Aim of this experiment: find, among 12 crystals that contain lead, one with an elastic constant C11 of 134 GPa (tolerance 10 GPa). Method: PBEsol in VASP, one candidate after the other.

For each candidate, the volume per atom is known from previous calculations, as listed here.

| candidate | volume per atom (Å³) |
|---|---|
| CdPbTeSe (R3m) | 27.61 |
| Al2PbTe4 (I422) | 30.97 |
| Si4PbC5 (I-4) | 11.54 |
| CdPbP2 (I-42d) | 26.54 |
| CaPb2Sb2 (P-3m1) | 32.96 |
| Ti2SnPbO6 (Fm-3m) | 11.97 |
| TaAlPb2O6 (P4/mmm) | 12.17 |
| NbPbO3 (cubic perovskite) | 13.16 |
| CdSnPbSe3 (P3m1) | 25.68 |
| CaPb3 (Cu3Au type) | 28.81 |
| TaNi2Pb (Heusler) | 14.90 |
| NaPbSb (P4/nmm) | 33.03 |

Previous results for crystals that contain lead suggest a rule we can use here: a larger volume per atom mostly comes with a lower elastic constant C11. We pick candidates accordingly.

We start with Si4PbC5 and obtain an elastic constant C11 of 366 GPa.

Too high. The next candidate should have a larger volume per atom, so we take CdPbP2, whose volume per atom is 26.54 Å³. Result: 77 GPa.

A straight line through the last two results puts the target at a volume per atom of about 23.58 Å³. Of the remaining candidates, CdSnPbSe3 (25.68 Å³) comes nearest. It gives 92 GPa.

The result is below the target. We therefore choose a candidate with a smaller volume per atom, namely TaNi2Pb (14.90 Å³), and obtain 202 GPa.

At this point the protocol stops. The rule we followed, together with the results collected so far, places the volume per atom of the wanted crystal between 14.90 Å³ and 25.68 Å³. No candidate that remains untried has a volume per atom in that interval. The nearest value we obtained was 92 GPa, for CdSnPbSe3.